Search of lithium-doped crystals for a wanted substitution energy

Among 10 lithium-doped crystals, which one reaches a substitution energy of -0.29 eV, within 0.07 eV? Candidates are calculated one by one with PET-OMAD-S in UPET.

Here is the change in volume per atom for each candidate, taken from earlier calculations:

| candidate | crystal structure | defect | change in volume (%) |
|---|---|---|---|
| NaCuO2 | C2/m | Li-doped, cell of 48 atoms | -1.78 |
| Zn2Cd2SeS3 | P3m1 | Li-doped, cell of 32 atoms | 0.06 |
| HgS | zinc blende | Li-doped, cell of 32 atoms | -1.65 |
| Zn3CdO4 | R3m | Li-doped, cell of 32 atoms | -0.99 |
| Ag2SeO4 | Fddd | Li-doped, cell of 28 atoms | -1.96 |
| In4CuAg | I422 | Li-doped, cell of 24 atoms | -0.77 |
| SnPb3Te4 | R3m | Li-doped, cell of 32 atoms | -0.67 |
| Au5Sn | R32 | Li-doped, cell of 24 atoms | -0.83 |
| Ba3Al3Ga2 | P6_3/mmc | Li-doped, cell of 32 atoms | 0.78 |
| ZnCu2GeTe4 | I-4 | Li-doped, cell of 40 atoms | -0.25 |

For lithium-doped crystals, earlier results suggest that a larger change in volume per atom usually comes with a higher substitution energy, so the choice follows that trend. Starting with Li-doped In4CuAg, the result is -0.41 eV. With the last result too low, Li-doped SnPb3Te4 follows (change in volume per atom -0.67 %, which is larger), and it gives -0.77 eV. That moved away from the target for Li-doped SnPb3Te4, so the rule based on change in volume per atom clearly has limits. To bring the value up, Li-doped ZnCu2GeTe4 is next, as its change in volume per atom is larger (-0.25 %). The result is -0.61 eV. Drawing a straight line through the last two points, the target sits near a change in volume per atom of 0.59 %. The closest remaining candidate is Li-doped Ba3Al3Ga2 at 0.78 %, which gives 1.18 eV. From a linear estimate, the target should be near a change in volume per atom of -0.07 %. Among the remaining crystals, Li-doped Zn2Cd2SeS3 (0.06 %) is closest and gives -0.28 eV. It falls within the tolerance, so the crystal has been found.